# Hunting for a particular work function among films with (100) faces

Among 15 films with (100) faces, is there one whose work function comes to 4.15 eV, within 0.08 eV? The work function of each candidate is worked out in turn, using PBEsol in SIESTA. Previous calculations supply the mean nearest-neighbour distance of all the candidates, gathered in the table below.

```
candidate	crystal structure	film	mean nearest-neighbour distance (Å)
TaAl3(100)	–	8 Å, Al at the surface	2.70
PdPtSi(100)	I-4m2	10.1 Å	2.42
TiSi(100)	Pnma	9.7 Å	2.45
NaYBi(100)	I4/mmm	7.2 Å	3.14
Ta2Al3In3(100)	–	8 Å, In at the surface	2.76
NiCu2Ag(100)	I-4m2	5.5 Å	2.53
CoW3Mo(100)	–	13 Å, Co at the surface	2.52
Li4NiPdAs4(100)	C2/m	18.9 Å	2.53
NiGe(100)	Pnma	10.6 Å	2.36
ZnCu2(100)	I4/mmm	3.9 Å	2.49
RuAsN(100)	Pmn2_1	5.7 Å	1.93
Pt2SiSn(100)	Pmn2_1	5.4 Å	2.47
HfTi2(100)	–	7 Å, Ti at the surface	2.79
NiPdGe2(100)	Pmn2_1	3.6 Å	2.47
CaIn(100)	I4/mmm	10.9 Å	3.19
```

The choice is guided by what earlier results show for films with (100) faces: those with a larger mean nearest-neighbour distance mostly have a smaller work function. For Pt2SiSn(100), the first crystal calculated, the work function is 4.54 eV. The last result is too high. Going to a larger mean nearest-neighbour distance means NiCu2Ag(100), with 2.53 Å, and its result is 4.59 eV. The result for NiCu2Ag(100) is further from the target than before, against the rule of thumb, which means the mean nearest-neighbour distance does not tell the whole story. The search goes on regardless. To bring the value down, the next choice has a larger mean nearest-neighbour distance: TaAl3(100), at 2.70 Å, giving 4.18 eV. With that result, the search has found its crystal, after three runs.